## Biaxial strain in the (001) plane required for a target volume per atom in P2TeO8 (Pnnm)

The aim is to find the biaxial strain in the (001) plane at which P2TeO8 (Pnnm) has a volume per atom of 13.328 Å³, to within 0.070 Å³. Calculations were performed with PET-OMAD-S using UPET. Results exist for the settings 0, +1.5, +3 and +4.5 % only. Intermediate settings were not computed.

The first run, at 0 %, gives 12.794 Å³. As stretching a crystal usually gives it more volume, and the value obtained so far was too low, the search continued with +3 %. The result was 13.473 Å³. Between 0 % and +3 % the result passes the target. The intermediate setting +1.5 % is therefore tried, giving 13.134 Å³. The search ends without a match. Settings +1.5 % and +3 % are neighbours, and their results bracket 13.328 Å³, yet both fall outside the tolerance. Linear interpolation places the target at roughly +2.4 %. The nearest result is that of +3 %, namely 13.473 Å³.